Which of 12 crystals of four elements has a mean nearest-neighbour distance of 2.44 Å, within 0.03 Å? The mean nearest-neighbour distance is calculated for one candidate at a time with PET-OMat-S in UPET.

Below, the mean atomic mass is listed for each candidate. These values are already known.

| candidate | structure | mean atomic mass (u) |
|---|---|---|
| Mg2GaAgSe4 | I-42m | 67.76 |
| Y2ScIn5N8 | Pm | 56.81 |
| CsGeI2Br | Pmmm | 107.85 |
| AlGa3Sb2As2 | Pm | 78.69 |
| Li2GaInO4 | C2/m | 32.80 |
| Zr2HfCN2 | I4mm | 66.83 |
| AlCoAgAs | Pm | 67.18 |
| AlIn4Sb4As | P1 | 104.82 |
| AlCoCuAg | I-4m2 | 64.33 |
| MgCd2Co3O6 | Cm | 43.49 |
| ZnNiCuPt | Pmm2 | 95.67 |
| Ta3Co3SiGe2 | P-6 | 99.22 |

Among crystals of four elements, a higher mean atomic mass has mostly gone with a larger mean nearest-neighbour distance in earlier results, and the search uses this. First comes Zr2HfCN2, whose mean nearest-neighbour distance is 2.29 Å. The last value is too low. A higher mean atomic mass points to AlGa3Sb2As2, at 78.69 u, which gives 2.54 Å. A straight line through the last two results puts the target at a mean atomic mass of about 73.95 u. Of the remaining candidates, Mg2GaAgSe4 comes nearest, with 67.76 u, and it gives 2.51 Å. This is too high, so a crystal with a lower mean atomic mass is next: AlCoAgAs, with 67.18 u. It gives 2.44 Å. With a value this close to the target of 2.44 Å, this crystal is the answer, found after four runs.